The target is a transverse strain of -0.5 % for GaInSb2 (R3m), within 0.1 %. The setting to vary is the strain along [0001] under uniaxial stress. Each run uses PBE in VASP. The choice of setting is limited to -2.4, -1.2, +1.2 and +2.4 %.

Start at -1.2 %. The result is 0.3 %.
So far the value is too high. Since a crystal that is stretched in one direction usually shrinks across it, we move to +1.2 %. The result is -0.2 %.
Draw a straight line through the last two results. It meets the target near +2.6 %. So the next run is at +2.4 %, which gives -0.5 %.
This meets the target -0.5 %. No further runs are needed.

All runs described above are listed here in order.

| strain (%) | transverse strain (%) |
|---|---|
| -1.2 | 0.3 |
| 1.2 | -0.2 |
| 2.4 | -0.5 |